## Which of the crystals that contain indium reaches the wanted band gap

Out of 10 crystals that contain indium, one with a band gap of 0.8 eV is sought, within 0.1 eV. Each candidate is calculated in turn with PBEsol in ABINIT 10.8.3. The mean atomic mass is already known for every candidate:

```
candidate,structure,mean atomic mass (u)
InAlSb2,P3m1,96
Al2GaIn2As2P3,Pm,60
Ga3InAs2N2,Pm,63
YInN2,Pm,58
Sc3InN4,Pmmn,38
Sc3In2N5,Immm,43
GaInAsN,Pmc2_1,68
Ga5InP6,P3m1,54
AlGaInSb3,P3m1,96
In4Sb2AsP,P3m1,101
```

The search relies on a trend seen in earlier results for crystals that contain indium. Those with a higher mean atomic mass mostly have a smaller band gap.

GaInAsN is calculated first. The result is 0.0 eV.

Since the value is too low, Sc3In2N5 is chosen next for its lower mean atomic mass, 43 u. It gives 1.1 eV.

A straight line through the last two results reaches the target at a mean atomic mass near 50 u. Next is Ga5InP6, closest at 54 u, which gives 0.8 eV.

The result meets the target value 0.8 eV. This crystal is the one sought, found after three runs.